What we set out to find was the biaxial strain in the (001) plane that brought the band gap of SiGe2SnO8 (P-1) to 1.73 eV within 0.02 eV, using vdW-DF-C09 calculations in SIESTA. The geometries came from an earlier relaxation with PBEsol. Only the settings -1, 0, +1 and +2 % are admissible for the calculations.

To begin with we ran at 0 %, and the result was 1.59 eV. That was too low, and from one run we could not tell which way to move, so we ran a second one at -1 %. It gave 1.73 eV. That fell inside the tolerance, and we were done after two runs.